## Finding the thickness of a film with (010) faces that gives KCSN (Pbcm) a target band gap

The aim of this search is to find the thickness of a film with (010) faces at which the band gap of KCSN (Pbcm) reaches 4.168 eV, within 0.010 eV. Each run is a PBEsol calculation in VASP 6.6.1. Calculations are possible at 6.6, 9.9, 13.1 and 16.4 Å. Settings in between these values are not covered.

Starting at 16.4 Å, the calculation returns 4.037 eV. With the first run at the edge of the available settings already too low, the search can only continue in one direction. It proceeds to 13.1 Å, where the result is 4.070 eV. The direction was right, and the next run goes further along it, to 6.6 Å. The result there is 4.335 eV. Since the results at 6.6 Å and 13.1 Å lie on either side of the target, the next run is placed between them, at 9.9 Å. It gives 4.166 eV. The search is complete after four runs, because this value is within the tolerance.